### Setting the Fermi velocity of W3Mo (R-3m) through the biaxial strain in the (11-20) plane

Search over biaxial strain in the (11-20) plane for W3Mo (R-3m), target Fermi velocity 8.12 ×10⁵ m/s within 0.03 ×10⁵ m/s, using r2SCAN in VASP. Runs are possible only at 0, +1.2, +2.4 and +3.6 %.

First run at +2.4 %: 7.79 ×10⁵ m/s.

Too low, and the direction is not yet known, so a second run at 0 %: 8.11 ×10⁵ m/s.

The target of 8.12 ×10⁵ m/s is met within tolerance, so the search stops here.